To find the biaxial strain in the (0001) plane at which the mean nearest-neighbour distance of Ti4C3N (R-3m) comes to 2.1063 Å, give or take 0.0010 Å, I did a series of GFN1-xTB runs in tblite. I have -3, -2, -1 and 0 % to choose from when setting up runs, and nothing in between.

First run: -2 %, result 2.0984 Å.

The result so far is too low. Since stretching a crystal usually moves its atoms apart, I moved to 0 %, which gives 2.1136 Å.

By a straight line through the two latest results the target lies at about -1.0 %. At -1 %, the closest available, I get 2.1059 Å.

That is within the tolerance, so the search ends here.

Here are all the runs described above, in the order I made them.

| strain (%) | mean nearest-neighbour distance (Å) |
|---|---|
| -2 | 2.0984 |
| 0 | 2.1136 |
| -1 | 2.1059 |